Picking a crystal by its density of states near the Fermi level: a look at crystals with the half-Heusler structure

We are looking for a crystal with a density of states near the Fermi level of 0.53 states/eV per atom, within 0.06 states/eV per atom, among 9 crystals with the half-Heusler structure. The density of states near the Fermi level of each candidate is calculated with LDA in GPAW 26.7.0, one by one. From previous calculations, the candidates have these values of mean nearest-neighbour distance:

<table>
<tr><th>candidate</th><th>mean nearest-neighbour distance (Å)</th></tr>
<tr><td>YAuPb</td><td>2.8866</td></tr>
<tr><td>AlCoNi</td><td>2.3232</td></tr>
<tr><td>LiAlGe</td><td>2.5602</td></tr>
<tr><td>PtSiGe</td><td>2.5230</td></tr>
<tr><td>TiCoSi</td><td>2.3679</td></tr>
<tr><td>NbNiSi</td><td>2.4110</td></tr>
<tr><td>TaNiSi</td><td>2.4108</td></tr>
<tr><td>VNiSi</td><td>2.3274</td></tr>
<tr><td>MnCoSb</td><td>2.4494</td></tr>
</table>

Among crystals with the half-Heusler structure, a larger mean nearest-neighbour distance has mostly gone together with a lower density of states near the Fermi level in earlier results. That helps decide which candidate to try. PtSiGe goes first, and its density of states near the Fermi level comes out at 0.41 states/eV per atom. That falls short of the target, which points to a smaller mean nearest-neighbour distance. The choice is MnCoSb, with a mean nearest-neighbour distance of 2.4494 Å, and it comes out at 0.50 states/eV per atom. So this is the crystal we set out to find, and it took two runs to get there.